We search for the biaxial strain in the (001) plane at which the minimum direct gap of GeO2 (rutile) reaches 3.571 eV within 0.020 eV, using HSE06@PBE calculations in GPAW. We relax all crystal structures with PBEsol before these calculations. The available settings are limited to -1.5, -0.75, 0, +0.75 and +1.5 %.

We start at 0 % and obtain 3.406 eV. The value falls short of the target. To find the direction, we run a second calculation at +0.75 %, which gives 3.329 eV.

A straight line through the last two runs reaches the target at about −1.61 %. The nearest available setting is −1.5 %, which gives 3.582 eV. This lies within the tolerance of the target, and the search ends here.